### Picking out one of the crystals with the half-Heusler structure that contain silicon with a given net spin moment per atom

We have 12 crystals with the half-Heusler structure that contain silicon and want the one whose net spin moment per atom is 1.337 μB, within 0.040 μB. Each candidate gets its own r2SCAN calculation in VASP, one after another.

To start with, this is the volume per atom of each candidate from earlier calculations:

```json
[
  {"candidate": "CoMoSi", "volume per atom (Å³)": 13.991},
  {"candidate": "VPtSi", "volume per atom (Å³)": 16.214},
  {"candidate": "PdMoSi", "volume per atom (Å³)": 17.146},
  {"candidate": "MnAgSi", "volume per atom (Å³)": 18.040},
  {"candidate": "VNiSi", "volume per atom (Å³)": 13.471},
  {"candidate": "CoNiSi", "volume per atom (Å³)": 12.710},
  {"candidate": "MnPtSi", "volume per atom (Å³)": 16.491},
  {"candidate": "NiMoSi", "volume per atom (Å³)": 14.453},
  {"candidate": "HfCoSi", "volume per atom (Å³)": 15.811},
  {"candidate": "MnAuSi", "volume per atom (Å³)": 17.887},
  {"candidate": "VWSi", "volume per atom (Å³)": 17.005},
  {"candidate": "MnHgSi", "volume per atom (Å³)": 20.273}
]
```

What guides the choice is a trend in earlier results for crystals with the half-Heusler structure that contain silicon: where the volume per atom is larger, the net spin moment per atom is mostly larger too.

Beginning with MnPtSi, we get a net spin moment per atom of 1.161 μB. The value is too low. The next choice is therefore PdMoSi, which has a larger volume per atom of 17.146 Å³, and its result is 0.666 μB. That went the wrong way: PdMoSi takes us further from the target, which shows the volume per atom alone doesn't decide it. We keep going. Since that is too low, MnHgSi, with a larger volume per atom of 20.273 Å³, is next. Result: 1.578 μB. The value lies above the target. A crystal with a smaller volume per atom should help, so MnAgSi (18.040 Å³) is next, giving 1.378 μB. The linear estimate from the last two results is a volume per atom of about 17.582 Å³. Of those left, MnAuSi is nearest, with 17.887 Å³, and it comes out at 1.361 μB. With that result, close to 1.337 μB, this crystal is the one the search was looking for.